# The mean nearest-neighbour distance of Rb2TeCl6 (Fm-3m) as a function of share of Cl replaced by Br

Using LDA in SIESTA, I searched for the share of Cl replaced by Br that brings the mean nearest-neighbour distance of Rb2TeCl6 (Fm-3m) to 2.831 Å, within 0.008 Å. The settings are limited to 0, 16.7, 50, 83.3 and 100 %, so any run has to use one of them.

The search began at 0 %, with a result of 2.763 Å. Starting from the extreme setting gave a result below the target, so there was only one direction left to go. I moved to 16.7 %, and the result was 2.784 Å. A straight line through the last two runs reaches the target at about 54 %. The nearest setting available is 50 %, and it gave 2.831 Å. Since this lies within the tolerance, no further runs were needed. The search took three runs in total.

The table below lists every run described above, in the order in which I made them.

| share replaced (%) | mean nearest-neighbour distance (Å) |
|---|---|
| 0 | 2.763 |
| 16.7 | 2.784 |
| 50 | 2.831 |